# Effect of strain along [100] under uniaxial stress on the mean nearest-neighbour distance of Zr2TiMoSi8 (P2)

This section determines, by PET-OMat-S calculations in UPET 0.3.1, the strain along [100] under uniaxial stress for which the mean nearest-neighbour distance of Zr2TiMoSi8 (P2) is 2.563 Å, within 0.001 Å. Results may be obtained at -1, 0, +1 and +2 %, but not at intermediate or other settings.

At 0 %, the first run yields 2.559 Å. At this stage the result was too low. It is known that stretching a crystal usually moves its atoms apart. Accordingly, the search moved to +1 %, where the calculated value was 2.563 Å. This result lies within the tolerance, and the search ended.